Screening sheets that contain hafnium for a desired band gap

Calculations with r2SCAN+rVV10 in VASP are used to find, among 11 sheets that contain hafnium, a crystal with a band gap of 2.8 eV, within 0.1 eV. The candidates are treated one at a time.

The following table lists the mean nearest-neighbour distance of the candidates, taken from earlier calculations.

| candidate | form | mean nearest-neighbour distance (Å) |
|---|---|---|
| ZrHfSn2Se8 | single layer | 2.668 |
| HfSeS | 3 layers | 2.581 |
| HfSe2 | 4 layers | 2.666 |
| ZrHfSn2S8 | single layer | 2.538 |
| Hf2BrN2F | single layer | 2.271 |
| HfTiSe2S2 | 2 layers | 2.497 |
| Hf2TiS6 | 2 layers | 2.465 |
| HfTe2 | single layer | 2.883 |
| ZrHfTe2S2 | 3 layers | 2.653 |
| HfTaTe4 | 2 layers | 2.822 |
| HfSnO3 | 2 layers | 2.087 |

Among sheets that contain hafnium, a larger mean nearest-neighbour distance has generally been found to accompany a smaller band gap in earlier results. The selection of candidates is guided accordingly.

1. The calculation for HfTiSe2S2, taken first, gives 0.4 eV.
2. The result is below the target, which points to a crystal with a smaller mean nearest-neighbour distance. For HfSnO3, with a mean nearest-neighbour distance of 2.087 Å, the value obtained is 2.7 eV.

The deviation from the target lies within the tolerance. This crystal is accordingly the one sought, found after two runs.